The aim of this search is to find the biaxial strain in the (010) plane at which the mean nearest-neighbour distance of BN (Fmm2) reaches 1.426 Å, within 0.004 Å. Each setting is checked by a calculation with rev-vdW-DF2 in VASP. Runs are possible only at the following settings: -3, -1.5, 0, +1.5 and +3 %.

The first run, at 0 %, gives 1.449 Å.

It is known that stretching a crystal usually moves its atoms apart. With the value so far too high, the workflow continues on the side this indicates and calculates -3 %, which yields 1.406 Å.

A straight line through the last two runs reaches the target at about -1.6 %. The nearest available setting is -1.5 %, which gives 1.427 Å.

This result lies within the tolerance around the target of 1.426 Å, so the search stops here after three runs.